This search looks for the strain along [100] under uniaxial stress at which the mean nearest-neighbour distance of MnCoB2 (Pmn2_1) hits 1.9736 Å to within 0.0005 Å, using PBE as implemented in VASP. Runs are possible only at -0.8, 0, +0.8 and +1.6 %.

The first run, at 0 %, gives 1.9681 Å.

The value so far is too low. Since stretching a crystal usually moves its atoms apart, the next setting to try is +1.6 %, which gives 1.9736 Å. This is close enough to the target of 1.9736 Å, and the search stops after two runs.